Which of the 8 crystals that contain aluminium has a shear modulus of 83.14 GPa, to within 3.00 GPa? Calculations with PET-MAD-S 1.6 in UPET 0.3.1 answer this, taking one candidate at a time. Earlier calculations give the following values of formation energy for the candidates.

```
candidate      structure  formation energy (eV/atom)
Al2InB3N6             Cm                     −0.7827
GaAlN2              R-3m                     −0.8348
Y2Sc3Al2InN8          Pm                     −1.5741
AlPt3         Cu3Au type                     −0.7261
Y2TiAlN4           P-42m                     −1.5581
AlGa4Sb4P             Cm                     −0.2608
Al3GaP4            P-43m                     −0.6821
AlGa7SbAs5P2          Pm                     −0.4363
```

Among crystals that contain aluminium, a higher formation energy has in earlier results mostly gone with a lower shear modulus. The choice of candidates follows this rule. The first run, on Al2InB3N6, yields 111.73 GPa. Too high. Next: AlGa7SbAs5P2, with a higher formation energy (−0.4363 eV/atom). Result: 40.67 GPa. A straight line through the last two results puts the target at a formation energy of about −0.6433 eV/atom. Of the crystals left, Al3GaP4 comes nearest, with −0.6821 eV/atom, and gives 47.88 GPa. The result falls short of the target. The next candidate has a lower formation energy: AlPt3 (−0.7261 eV/atom), giving 90.86 GPa. The closest result, 90.86 GPa, belongs to AlPt3. According to the results and the rule that guided the search, the wanted crystal should have a formation energy of at least −0.7261 eV/atom and at most −0.6821 eV/atom. Since no untried candidate lies in this range, the search ends here, after four runs.